I searched for the biaxial strain in the (001) plane at which the calculated density of Al6CoNiRu4 (Cmmm) equals 7.46 g/cm³ within 0.01 g/cm³. All runs used PBEsol in the unnamed plane-wave code. Only a fixed set of settings could be run, namely -1, 0, +1 and +2 %.

At -1 %, the first calculation yielded 7.54 g/cm³. It is known that stretching a crystal usually lowers its density. Because the current value was too high, this pointed to 0 % as the next setting, and the run there gave 7.46 g/cm³. Since this value lies within the tolerance, no further runs were needed, and the search took two runs in total.